Consider 13 films that contain indium. Using SevenNet-l3i5 in SevenNet, we calculate the surface energy candidate by candidate until one reaches 0.74 J/m² within 0.03 J/m².

For each candidate, the mean nearest-neighbour distance has been calculated before, and we gather these values in the table below.

\begin{tabular}{lrrr}
\hline
candidate & crystal structure & film & mean nearest-neighbour distance (Å) \\
\hline
LaInCu2O4(010) & C2/m & 5.5 Å & 1.919 \\
ScGaIn2O6(11-20) & P-6m2 & 3.4 Å & 1.972 \\
LiInO2(001) & I4\_1/amd & 9.3 Å & 2.186 \\
Y2ScInN4(11-20) & R-3m & 5.0 Å & 2.184 \\
InTlP2(11-20) & R3m & 6.4 Å & 2.580 \\
Sc3AlInN5(110) & I4mm & 8.9 Å & 2.126 \\
Ga2InAs3(010) & Imm2 & 6.2 Å & 2.496 \\
AlInCu2O4(10-10) & P-3m1 & 8.1 Å & 1.895 \\
AlIn4Sb5(010) & Cm & 6.9 Å & 2.784 \\
In2AsP(11-20) & R3m & 8.5 Å & 2.597 \\
GaInN2(010) & Cm & 6.8 Å & 1.961 \\
Ba3In2O6(101) & I4/mmm & 4.1 Å & 2.264 \\
In6SbAs3P2(10-10) & P31m & 12.9 Å & 2.623 \\
\hline
\end{tabular}

Earlier results for films that contain indium show that mean nearest-neighbour distance and surface energy mostly move in opposite directions, so that a larger mean nearest-neighbour distance tends to go with a smaller value of surface energy. We use this to guide the choice among the candidates. For In2AsP(11-20), our first candidate, the result is 0.49 J/m². Since the result is too low, we choose Ga2InAs3(010), whose mean nearest-neighbour distance of 2.496 Å is smaller. The calculation gives 0.54 J/m². Joining the last two results by a straight line, we expect the target near a mean nearest-neighbour distance of 2.092 Å. The closest remaining candidate is Sc3AlInN5(110), at 2.126 Å, which yields 0.77 J/m². This crystal is therefore the one we were looking for.